**A target minimum direct gap among crystals that contain molybdenum**

This section describes a search over 11 crystals that contain molybdenum. The target is a minimum direct gap of 1.53 eV, with a tolerance of 0.03 eV, and each minimum direct gap is computed with HSE06@PBE in GPAW, one candidate at a time. Before these calculations, the structures were relaxed with a different method, rev-vdW-DF2. We start from the known mean atomic mass of each candidate, listed here.

```
candidate          mean atomic mass (u)
Mo2Te3Se (P-6m2)                    109
W3MoSe8 (Pmm2)                      107
WMo3Te4S4 (Pm)                       93
WMo3Te8 (P-6m2)                     124
WMo3Te3Se5 (P3m1)                   104
WMoTe2Se2 (Cm)                      115
WMo3Se8 (P-6m2)                      92
MoSeS (P-6m2)                        69
Mo2Te3S (Cm)                        101
Mo2SeS3 (Cm)                         61
WMoO6 (Pmc2_1)                       47
```

In crystals that contain molybdenum, as earlier results show, the minimum direct gap mostly decreases as the mean atomic mass becomes higher. This served as our guide in the search.

Our first candidate, Mo2Te3S, gives a minimum direct gap of 1.36 eV. The result is below the target. We therefore pick WMo3Se8, whose mean atomic mass is lower at 92 u, and obtain 1.94 eV. A linear estimate from the last two results gives a mean atomic mass of about 98 u. The closest remaining candidate is WMo3Te4S4, at 93 u. It gives 1.53 eV. This crystal therefore meets the requirement, which completes the search after three runs.